## The volume per atom of crystals that contain chlorine: a search for a target value

Among 9 crystals that contain chlorine, which one has a volume per atom of 28.6 Å³, within 0.4 Å³? To answer this, we calculate the volume per atom with PBE in the unnamed plane-wave code, one candidate after another.

Below, the candidates appear with their known mean atomic mass.

<table>
<tr><th>candidate</th><th>structure</th><th>mean atomic mass (u)</th></tr>
<tr><td>KCl</td><td>P4/mmm</td><td>37.3</td></tr>
<tr><td>Si5Cl</td><td>P4/mmm</td><td>29.3</td></tr>
<tr><td>SnCl</td><td>P6/mmm</td><td>77.1</td></tr>
<tr><td>Pb3Cl</td><td>Cu3Au type</td><td>164.3</td></tr>
<tr><td>Ag4BrCl3</td><td>C2/m</td><td>77.2</td></tr>
<tr><td>In3Cl</td><td>P6_3/mmc</td><td>95.0</td></tr>
<tr><td>AlClF2</td><td>I4/mmm</td><td>25.1</td></tr>
<tr><td>Si3Cl2</td><td>P6mm</td><td>31.0</td></tr>
<tr><td>KCl</td><td>NiAs type</td><td>37.3</td></tr>
</table>

Among crystals that contain chlorine, a higher mean atomic mass mostly goes with a larger volume per atom. We use this to guide the search.

We begin with Ag4BrCl3. The result is 22.8 Å³. The result lies below the target. We therefore turn to a crystal with a higher mean atomic mass: Pb3Cl, at 164.3 u. Its value is 30.4 Å³. The value is too high. A lower mean atomic mass is called for, so In3Cl comes next (95.0 u). The result is 28.7 Å³. This crystal meets the requirement, and the search ends.